### Going through films with (100) faces that contain hydrogen to hit a chosen electron affinity

We're looking among 9 films with (100) faces that contain hydrogen for one with an electron affinity of 1.828 eV, to within 0.100 eV. We work through them one by one, using r2SCAN in GPAW. The table below collects the band gap of the candidates, as found in earlier calculations.

| candidate | crystal structure | film | band gap (eV) |
|---|---|---|---|
| K2HBrO(100) | P2_1/m | 6.3 Å | 3.992 |
| KHF2(100) | I4/mcm | 5.5 Å | 7.923 |
| SrHBr(100) | P4/nmm | 12.5 Å | 4.351 |
| Ca3H2I4(100) | I4/mmm | 8.9 Å | 3.763 |
| KH2N(100) | P4_2/ncm | 5.0 Å | 2.570 |
| NaHS(100) | P2_1/m | 11.3 Å | 3.608 |
| InHO2(100) | Pmn2_1 | 8.3 Å | 2.028 |
| PbHBrO(100) | Pnma | 7.3 Å | 3.308 |
| BaH2(100) | Pnma | 16.6 Å | 3.226 |

Here's a helpful pattern: among films with (100) faces that contain hydrogen, the band gap and the electron affinity tend to move in opposite directions. A larger band gap mostly means a smaller electron affinity.

First up is NaHS(100): 1.554 eV. Since the result is below the target, we pick BaH2(100) with its smaller band gap of 3.226 eV. That gives 1.772 eV. So the search stops here: this crystal is the one, found after two runs.